The question here is which of 11 crystals that contain tin has a minimum direct gap of 1.75 eV, within 0.09 eV. The minimum direct gap is calculated with PBE in VASP, for one candidate at a time.

The table below gives the mean nearest-neighbour distance of every candidate, taken from earlier calculations.

| candidate | structure | mean nearest-neighbour distance (Å) |
|---|---|---|
| BaHfTiSnO6 | F-43m | 2.18 |
| SrSnO3 | cubic perovskite | 2.23 |
| MgZnSiSnO6 | R3 | 1.89 |
| NaSn2BiO6 | C2/m | 2.07 |
| K2Sn2SbP | P3m1 | 3.01 |
| SiSnC2 | P-4m2 | 2.00 |
| MgZn5Sn2Te8 | P3m1 | 2.74 |
| CaSn2PbO6 | I-42m | 2.18 |
| BaSrHfSnO6 | I-4 | 2.21 |
| ZrSnO4 | P-4m2 | 2.06 |
| Ca2TiSnO6 | Amm2 | 2.01 |

Earlier results for crystals that contain tin show that those with a larger mean nearest-neighbour distance mostly have a smaller minimum direct gap. This guides the choice among the candidates. For the first candidate, NaSn2BiO6, the minimum direct gap is found to be 2.15 eV. Being too high, this points towards a larger mean nearest-neighbour distance. The candidate BaSrHfSnO6, with a mean nearest-neighbour distance of 2.21 Å, gives 3.77 eV. Contrary to the rule of thumb, BaSrHfSnO6 takes the result further from the target, which shows that the mean nearest-neighbour distance is not the only factor at work. We continue the search all the same. Since the result exceeds the target, we turn to a larger mean nearest-neighbour distance and take K2Sn2SbP, with 3.01 Å, which gives 0.23 eV. A linear estimate through the last two points gives a mean nearest-neighbour distance of about 2.67 Å for the target. The remaining candidate closest to this is MgZn5Sn2Te8, with 2.74 Å, and the calculation gives 1.01 eV. Being too low, this points towards a smaller mean nearest-neighbour distance. The candidate SrSnO3, with a mean nearest-neighbour distance of 2.23 Å, gives 1.77 eV. This is the crystal that was sought, and the search ends here.